Dependence of the lattice parameter b of Al3B5N8 (Pmm2) on pressure

The aim is to find the pressure at which the lattice parameter b of Al3B5N8 (Pmm2) reaches 6.078 Å, within 0.010 Å. Calculations with rev-vdW-DF2 in VASP are used to answer this. Calculations are available only at 0, 0.5, 1 and 2 GPa, so the question can be answered only for these settings.

Starting at 0 GPa, the calculation returns 6.232 Å.

As the result is too high and pressure usually shortens the lattice parameters, the search moves to 1 GPa. That run gives 6.080 Å.

This lies within the tolerance, and the search ends.